Finding the strain along [0001] under uniaxial stress that gives Sc2Al2InN5 (R-3m) a chosen maximum zone-centre phonon frequency without LO shift

For Sc2Al2InN5 (R-3m), the maximum zone-centre phonon frequency without LO shift should reach 702.45 cm⁻¹, within 0.60 cm⁻¹. The strain along [0001] under uniaxial stress needed is found with PBEsol in VASP. The choice is limited to -1, 0, +1 and +2 %, since runs are possible only there.

The search starts at 0 %, which gives 711.30 cm⁻¹.

Too high, but a single run gives no direction. A second run at -1 % gives 714.90 cm⁻¹.

By a straight line through the last two points the target lies at about +2.5 %. The run at +2 %, nearest to it, gives 702.18 cm⁻¹.

This meets the target of 702.45 cm⁻¹ within the tolerance after three runs.